# Band gap of Si3Ge3N8 (R3) as a function of biaxial strain in the (10-10) plane

Calculations with PBE0@PBE, carried out in GPAW 26.7.0, are used to find the biaxial strain in the (10-10) plane that brings the band gap of Si3Ge3N8 (R3) to 5.362 eV, within 0.020 eV. All structures were first relaxed with PBEsol. Of all possible settings, only -2.4, -1.6, -0.8 and 0 % are covered by calculations.

A first calculation at 0 % returns 5.316 eV.
Too low a value at the very first setting, which lies at one end of the range, leaves settings on one side only. Of these, −1.6 % is tried next and gives 5.468 eV.
The last two runs, joined by a straight line, point to roughly −0.48 %. −0.8 % is the closest setting available and yields 5.405 eV.
Between −0.8 % and 0 %, which are neighbours among the available settings, the result passes through 5.362 eV, yet neither run lands within the tolerance. The search ends with −0.8 % as the closest, at 5.405 eV. Interpolating linearly gives about −0.41 %.